The question is at which number of layers the minimum direct gap of BN (Fmm2) reaches 5.460 eV, within 0.040 eV. We answer it with HSE06@PBE calculations in GPAW. The crystal structures were relaxed beforehand with rev-vdW-DF2, a different method from the one used here. Only 1, 2, 3 and 4 layers are possible settings for a run here.

The first run, at 2 layers, gives 5.756 eV.

That is too high. One run does not tell us which way to go, so we try 1 layer next and get 6.136 eV.

The last step moved away from the target. At 3 layers, on the opposite side, we get 5.549 eV.

Right direction, too short a step. At 4 layers, further on, we get 5.435 eV.

This is close enough to 5.460 eV, within the tolerance. The search ends after four runs.